Selecting one of the crystals of space group Imm2 by its maximum zone-centre phonon frequency without LO shift

This section searches 12 crystals of space group Imm2 for a maximum zone-centre phonon frequency without LO shift of 714.2 cm⁻¹, with a tolerance of 20.0 cm⁻¹. The maximum zone-centre phonon frequency without LO shift is calculated for each candidate in turn, with SevenNet-l3i5 in SevenNet. The table below lists the bulk modulus of every candidate, taken from earlier calculations.

| candidate | bulk modulus (GPa) |
|---|---|
| AlGa2As3 | 61 |
| Zn3TeSe2 | 52 |
| YScInN3 | 164 |
| SiGeSnPbO8 | 178 |
| Al2Ga2InAs5 | 59 |
| BaSrCuO3 | 88 |
| ZrHfTiN3 | 251 |
| KAlRu2O6 | 188 |
| Zn2CuO3 | 124 |
| HfGa2Cu2SnO8 | 153 |
| AlGa2P2N | 87 |
| Ge7Sn3 | 54 |

Earlier results for crystals of space group Imm2 show that those with a higher bulk modulus mostly have a higher maximum zone-centre phonon frequency without LO shift. This guides the choice of the next candidate.

First, BaSrCuO3 is calculated. Its maximum zone-centre phonon frequency without LO shift is 481.1 cm⁻¹. To bring the value up, a crystal with a higher bulk modulus is chosen: YScInN3, at 164 GPa. It gives 525.3 cm⁻¹. Too low, so KAlRu2O6 is tried next, with a higher bulk modulus of 188 GPa. Its result is 748.4 cm⁻¹. A straight line through the last two results puts the target at a bulk modulus of about 184 GPa. Among the crystals left, SiGeSnPbO8 comes nearest, at 178 GPa, and gives 746.2 cm⁻¹. The search ended without a match. Judging by the results so far and the rule that guided the search, the wanted crystal should have a bulk modulus between 164 GPa and 178 GPa, but none of the untried candidates falls in that range. The closest result was that of SiGeSnPbO8, at 746.2 cm⁻¹.